This search looks for the strain along [001] under uniaxial stress at which the maximum zone-centre phonon frequency without LO shift of KZnF3 (cubic perovskite) equals 394.1 cm⁻¹ within 3.0 cm⁻¹. Each run is a PBE calculation in the unnamed plane-wave code. In this workflow I am limited to the settings -2.4, -1.6, -0.8 and 0 %.

The first run, at 0 %, gives 376.0 cm⁻¹.
Run one was made at the extreme setting and fell short of the target. With the remaining settings all on one side, -0.8 % came next. Its result was 395.0 cm⁻¹.
The value is within the tolerance, which completes the search in two runs.
By interpolation between runs, the setting for exactly 394.1 cm⁻¹ is about -0.762 %.